There are 10 crystals of space group Cm that contain oxygen to choose from, and the one wanted has a band gap of 5.100 eV, to within 0.200 eV. Its band gap is found by calculations with HSE06 in the unnamed code, done for one candidate after another. The crystal structures used here had been relaxed beforehand with a different method, LDA.

The following table gives the mean atomic mass of all candidates, which is known beforehand.

```
candidate	mean atomic mass (u)
La3YO6	60.2
TiTa2VO8	49.1
La3ScO6	55.8
La3LuO6	68.8
ScAlGa2O6	30.7
TiNb2VO8	34.4
ScAlIn2O6	39.8
TiTaNbVO8	41.7
La2YScO6	50.8
ScAlGaInO6	35.2
```

Earlier results for crystals of space group Cm that contain oxygen show that those with a higher mean atomic mass mostly also have a larger band gap. This was used to guide the choice of candidates.

The first candidate is TiTa2VO8, and its band gap comes out as 0.000 eV.

The value is too low. The next choice is therefore La3LuO6, which has a higher mean atomic mass of 68.8 u, and its result is 5.418 eV.

This is too high, so the next candidate has a lower mean atomic mass: La3YO6, with 60.2 u. It gives 5.405 eV.

Since the result is above the target, a crystal with a lower mean atomic mass is chosen next. This is La3ScO6, whose mean atomic mass is 55.8 u, and it gives 5.109 eV.

Since this lies within the tolerance, this crystal is the one being searched for.